Target: a mean nearest-neighbour distance of 2.5067 Å for TaNbV2Si4 (Pmmm), within 0.0030 Å. Setting varied: pressure. Method: WC in SIESTA. Keep in mind that the calculations are available at 0, 4, 8 and 16 GPa and at no other settings.

Run 1 is at 0 GPa and yields 2.5133 Å. The current value is too high, and pressure usually brings the atoms closer together. This points to 4 GPa as the next setting. The run gives 2.5004 Å. This search finds no acceptable setting. The results for the adjacent settings 0 GPa and 4 GPa lie on either side of 2.5067 Å, and both fall outside the tolerance. 4 GPa is closer, with 2.5004 Å. By linear interpolation, the target corresponds to roughly 2.0 GPa.